### Lattice parameter b of AlGaInP3 (Cm) as a function of pressure

AlGaInP3 (Cm): the pressure that gives a lattice parameter b of 3.973 Å within 0.003 Å is sought. Each run uses PBE in VASP. Only 0, 1, 2 and 4 GPa are open for calculation.

Starting at 0 GPa: 3.991 Å. As pressure usually shortens the lattice parameters, a value that is too high calls for a step toward 2 GPa. That run gives 3.956 Å. A straight line through the last two runs reaches the target near 1.0 GPa. Nearest available setting 1 GPa gives 3.973 Å. This is within tolerance of the target, so the search ends.